Among 11 crystals of four elements, we seek one whose transverse speed of sound is 2.153 km/s within 0.100 km/s, calculating candidates one by one with r2SCAN+D3(BJ) in the unnamed plane-wave code. The following table lists the known mean atomic mass of all candidates.

| candidate | mean atomic mass (u) |
|---|---|
| YSc2AlN4 (I4/mmm) | 32.73 |
| Al3Ga2InP6 (P31m) | 43.42 |
| ScGaIn2O6 (R3) | 44.03 |
| ScInCu2O4 (P-3m1) | 43.86 |
| In6Sb2As3P (P31m) | 99.02 |
| ScAlGa4N6 (Cm) | 36.24 |
| Sc4AlGaN6 (C2/m) | 30.05 |
| Sc3Zn2GaO8 (R-3m) | 33.10 |
| ScGaAu2Se4 (P-3m1) | 103.06 |
| NaScZn4N4 (P2/m) | 38.55 |
| Al2Ga3InN6 (C2/m) | 38.50 |

The choice is guided by earlier results for crystals of four elements, in which the transverse speed of sound is mostly lower where the mean atomic mass is higher. The calculation for ScGaAu2Se4, the first candidate, yields 1.467 km/s. The next candidate, In6Sb2As3P, has a lower mean atomic mass, namely 99.02 u, since the last result was too low. Its value is 2.125 km/s. This is the crystal that was sought, and the search ends after two runs.